# A prescribed mean nearest-neighbour distance for Ga3InO6 (Cm) and the biaxial strain in the (010) plane required to reach it

It is asked at which biaxial strain in the (010) plane the mean nearest-neighbour distance of Ga3InO6 (Cm) reaches 1.929 Å, within 0.001 Å. The question is answered by calculations with PBE in VASP. The settings open to calculation are restricted to 0, +1.5, +3 and +4.5 %.

The search is begun at 0 %, where 1.910 Å is obtained. Because the current result is too low and stretching a crystal usually moves its atoms apart, the search proceeds to +1.5 %. The value found there is 1.919 Å. A linear estimate from the last two runs places the target at about +3.2 %. The run is therefore made at +3 %, the nearest available setting, and yields 1.929 Å. The tolerance is thereby met, and no further runs are needed.

All runs described in the preceding paragraphs are collected in the following table, in the order in which they were performed.

```
strain (%)  mean nearest-neighbour distance (Å)
0                                         1.910
1.5                                       1.919
3                                         1.929
```